AlAs (zinc blende): locating a target band gap as a function of strain along [111] under uniaxial stress

The strain along [111] under uniaxial stress required for the band gap of AlAs (zinc blende) to reach 1.52 eV, within a tolerance of 0.02 eV, is located by a series of LDA runs in CP2K. No settings other than -3, -2, -1 and 0 % were available for the calculations.

The search is started at -1 %, where 1.43 eV is obtained.
As this value lies below the target and the direction of change is not yet known, a second run is performed at -2 %, giving 1.33 eV.
The target is estimated at roughly -0.1 % by a straight line through the last two points. The calculation is performed at the nearest available setting, 0 %, giving 1.52 eV.
With this value, the target of 1.52 eV is reached within the tolerance after three runs, and the search was stopped.